The aim is to identify the biaxial strain in the (001) plane for which the mean nearest-neighbour distance of TaAlN2O (C2/m) equals 1.9169 Å to within 0.0010 Å. This is addressed by calculations with SIESTA 5.4.2 at the PBEsol level. Runs can be carried out at 0, +0.8, +1.6 and +2.4 % and at no other settings.

A first run at +0.8 % gives 1.9247 Å.

Because stretching a crystal usually moves its atoms apart, and the current value is too high, the search was moved to 0 %. There, 1.9168 Å was obtained. This is within the tolerance of the target, 1.9169 Å, and the search was ended after two runs.